# Searching crystals that contain antimony for a target maximum atomic spin moment

Among 12 crystals that contain antimony, we want the one that reaches a maximum atomic spin moment of 6.77 μB, within 0.10 μB. We compute the maximum atomic spin moment with LDA in VASP, one crystal after another. We know the volume per atom of every candidate from earlier calculations. The table shows them.

| candidate | volume per atom (Å³) |
|---|---|
| Co3Ni3Sb2 (P4mm) | 11.96 |
| GdSb (rock salt) | 28.65 |
| Mn2Co4GeSb (R-3m) | 11.78 |
| Li3Ni2SbO6 (C2/m) | 8.91 |
| SrMn2BiSb (P3m1) | 25.22 |
| Mn2Co4SnSb (R-3m) | 12.54 |
| MnNi2Sb (P4_2/mmc) | 13.38 |
| NdZnSbO (P4/nmm) | 19.14 |
| ErNiSb (half-Heusler) | 19.83 |
| MnNi2Sb (Heusler) | 12.85 |
| LaMn2BiSb (P3m1) | 24.42 |
| MgMn2BiSb (P3m1) | 19.33 |

Earlier results for crystals that contain antimony show that those with a larger volume per atom mostly have a larger maximum atomic spin moment. We use that to pick which candidate to try. We start with MnNi2Sb (P4_2/mmc), and its maximum atomic spin moment comes out at 3.40 μB. Too low. We move to a larger volume per atom and take SrMn2BiSb, whose volume per atom is 25.22 Å³. It gives 3.37 μB. That goes against the rule of thumb: SrMn2BiSb takes us away from the target. Clearly volume per atom isn't the whole story, so we continue. Since we're below the target, we try GdSb, with its larger volume per atom of 28.65 Å³. It gives 6.77 μB. So this is the crystal we are looking for, and we stop after three runs.